Which of 10 crystals of three elements has a band gap of 3.48 eV, within 0.10 eV? We calculate the band gap for one candidate at a time with PBEsol+D3 in SIESTA. All structures used here had first been relaxed with PBE. The table below lists the known mean atomic mass of each candidate.

```
candidate           mean atomic mass (u)
Cd2SiO4 (Pbam)                     45.27
AlGa5N6 (P31m)                     38.30
MgGa2O4 (Imma)                     32.54
Ga2SbAs (P-4m2)                    84.03
AlGaO3 (R3c)                       28.94
Sr6GaN5 (P6_3/mcm)                 55.46
MgSiO3 (R32)                       20.08
MgGa2O4 (spinel)                   32.54
LaInO3 (Pnma)                      60.35
ZnCdO2 (R3m)                       52.45
```

Earlier results for crystals of three elements show that those with a higher mean atomic mass mostly have a smaller band gap, and we use this to guide the choice.

The first candidate is MgSiO3, and its band gap comes out as 4.67 eV. To bring the result down, we choose MgGa2O4 (Imma), whose mean atomic mass is higher at 32.54 u. The calculation gives 2.29 eV. Drawing a straight line through the last two points, we expect the target at a mean atomic mass of roughly 26.31 u. AlGaO3, with 28.94 u, is nearest among those left. Its result is 3.51 eV. So this is the crystal in question, and no further candidates need to be checked.